## Locating a crystal with a given elastic constant C11 among crystals that contain gallium

Using LDA in CP2K, we calculate the elastic constant C11 of 9 crystals that contain gallium one at a time until one comes to 243 GPa, within 6 GPa.

Earlier calculations give the following values of mean nearest-neighbour distance for the candidates.

```
candidate                  mean nearest-neighbour distance (Å)
AlGaO3 (cubic perovskite)                                1.946
Al2GaAs2P (I-4m2)                                        2.399
GaIn3Se3S (P3m1)                                         2.555
AlGaIn2Sb4 (R3m)                                         2.675
Ga2InBiO6 (P-3m1)                                        2.001
GaAlSb2 (R3m)                                            2.629
Al2GaSb3 (P3m1)                                          2.632
GaAlAs2 (P-4m2)                                          2.435
Ga2SeS (P-3m1)                                           2.378
```

For crystals that contain gallium, previous results suggest that the elastic constant C11 is mostly lower where the mean nearest-neighbour distance is larger. The choice is guided by this.

Our first choice is AlGaO3. Its elastic constant C11 is 301 GPa. That is too high, so next we take a crystal with a larger mean nearest-neighbour distance: Ga2SeS, whose mean nearest-neighbour distance is 2.378 Å. It gives 113 GPa. The linear estimate from the last two results places the target near a mean nearest-neighbour distance of 2.079 Å. The closest remaining candidate is Ga2InBiO6, at 2.001 Å, which yields 241 GPa. This result is within the tolerance of the target value, so the search stops, having needed three runs.